**Matching a desired maximum zone-centre phonon frequency without LO shift across crystals that contain gallium**

We seek, among 10 crystals that contain gallium, a crystal whose maximum zone-centre phonon frequency without LO shift equals 718.9 cm⁻¹ to within 20.0 cm⁻¹, calculating the maximum zone-centre phonon frequency without LO shift of each candidate in turn with the unnamed code using PBEsol. Previous calculations have established the bulk modulus for each candidate, and the table that follows gathers these results.

```
candidate,structure,bulk modulus (GPa)
Ga3CuAs2Se2,P-4m2,68.80
ScAlGa2O6,R3,208.16
LuGaO3,C2/m,140.36
Ga2AsP,Pmn2_1,76.79
GaAuPdSb,P3m1,112.41
AlGaIn2S6,R3,88.71
BaAlGa,P-6m2,39.80
LaGa3Rh,I4mm,95.31
AlGa4N5,R3m,191.03
Sc2GaN3,P-3m1,216.91
```

For crystals that contain gallium, earlier results show that the bulk modulus and the maximum zone-centre phonon frequency without LO shift mostly rise together, with a higher bulk modulus usually coinciding with a higher maximum zone-centre phonon frequency without LO shift, and the search made use of this. Beginning with BaAlGa, one obtains a maximum zone-centre phonon frequency without LO shift of 268.6 cm⁻¹. The value lies below the target, which points to a candidate whose bulk modulus is higher. For AlGa4N5, with 191.03 GPa, the result is 771.9 cm⁻¹. Too high a result leads next to LuGaO3, whose bulk modulus of 140.36 GPa is lower, and the calculation gives 712.5 cm⁻¹. This crystal is therefore the one that was sought, and the search ended there.